The task is to find the pressure that brings the density of PbClF (P4/nmm) to 7.54 g/cm³, within 0.03 g/cm³. Each run uses PBEsol in VASP. Runs are possible at 0, 2, 4 and 6 GPa only.

At 0 GPa, the first calculation gives 7.32 g/cm³. The current value is too low. It is known that pressure raises the density. This points the search to 2 GPa, and the run there gives 7.55 g/cm³. The value falls within the tolerance of the target, which ends the search.